We look among 9 crystals that contain beryllium for one with a bulk modulus of 39.8 GPa, within 5.0 GPa. The candidates are calculated one after the other with MACE-MPA-0, using MACE. For each candidate, the volume per atom is already known from previous calculations. These values are collected below.

```
candidate             volume per atom (Å³)
BeSnTeC (I2_12_12_1)                  19.2
BeAl2O4 (P2_1/m)                      10.6
MgBe2As2 (P-3m1)                      16.3
ZnBeSn2As4 (I-42m)                    24.4
BeHg2Te3 (P3m1)                       32.0
Be3CdO4 (I-42m)                        9.0
BeGeN2 (I-42d)                         9.5
BeSeO4 (I-4)                          13.6
Be2GeSnBi4 (I-4)                      29.6
```

Within crystals that contain beryllium, earlier calculations suggest that a larger volume per atom usually comes with a lower bulk modulus. That tendency guides which candidate is tried next. First, MgBe2As2 is calculated, giving 81.0 GPa. The result is above the target. We therefore move to a larger volume per atom and take ZnBeSn2As4 (24.4 Å³), which gives 64.4 GPa. As the result lies above the target, the next choice is Be2GeSnBi4, with a larger volume per atom of 29.6 Å³. It gives 42.6 GPa. This crystal meets the requirement, and the search is complete.